**Searching crystals of space group C2/m for a given formation energy**

The question addressed here is which of 10 crystals of space group C2/m reaches a formation energy of −0.7274 eV/atom, allowing a deviation of 0.0400 eV/atom. Candidates were calculated singly with PBE+D3(BJ) in GPAW. The table below lists the mean atomic mass of each candidate, which is already known.

```
candidate  mean atomic mass (u)
GaSbTe2Se                   105
P4TeSeO4                     39
TiTaTe2S2                    91
BiSbTe2Se                   133
NbBiCl8                      59
NbWSeS3                      75
TaMoSe4                      99
Bi2Te2Se                    150
CaCdBr4                      79
MoSeS                        69
```

The selection is guided by earlier results for crystals of space group C2/m: in these, a higher mean atomic mass mostly goes with a higher formation energy.

The search begins with GaSbTe2Se, which gives −0.1962 eV/atom.

The next candidate is MoSeS, selected for its lower mean atomic mass of 69 u, since the previous value was too high. Its result is −0.8519 eV/atom.

Linear estimate from the last two results: a mean atomic mass of about 76 u. The closest remaining candidate is NbWSeS3, at 75 u. It gives −0.9708 eV/atom.

Contrary to the rule of thumb, the result for NbWSeS3 moved away from the target, so the mean atomic mass is evidently not the only factor. The search continues. To raise the result, a candidate with a higher mean atomic mass is needed. TiTaTe2S2, at 91 u, gives −0.8988 eV/atom.

As the result falls short of the target, the search moves to a higher mean atomic mass. The next candidate, TaMoSe4 (99 u), yields −0.7387 eV/atom.

Since the value is within the tolerance, this crystal is identified as the one sought, and no further candidates need to be examined.